### Finding the share of Se replaced by Te that gives HfSe2 (CdI2 type) a target lattice parameter a

At which share of Se replaced by Te does the lattice parameter a of HfSe2 (CdI2 type) reach 3.7487 Å, within 0.0080 Å? You answer this with PBE+D3(BJ) calculations in GPAW. You can run the calculation only at 0, 25, 50, 75 and 100 %.

Run one uses 75 % and returns 3.8302 Å.

Too high, and with only one point you cannot tell the direction. The next run, at 100 %, gives 3.8783 Å.

A linear estimate from the last two runs points to about 33 %. You take the closest setting, 25 %, and get 3.7439 Å.

That meets the target within the tolerance. The search ends here, after three runs.